This search aims to find the shear strain between [100] and [010] at which GaAlSb2 (Cm) attains a band gap of 0.363 eV, to within 0.010 eV, using RPBE calculations in VASP. The calculations start from structures that had already been relaxed with PBE. Because the runs could be performed only at 0, +2.25, +4.5 and +6.75 %, the search for the wanted value is restricted to these settings.

At 0 %, the initial run gives 0.572 eV. With the first run at a limit of the range and its value too high, the search could move in one direction only. It turned next to +2.25 %, and the result was 0.507 eV.

A linear estimate from the last two runs points to about +7.2 %, so we run at +6.75 %, the closest available setting, and obtain 0.362 eV. That is close enough to the target of 0.363 eV, and the search is complete after three runs.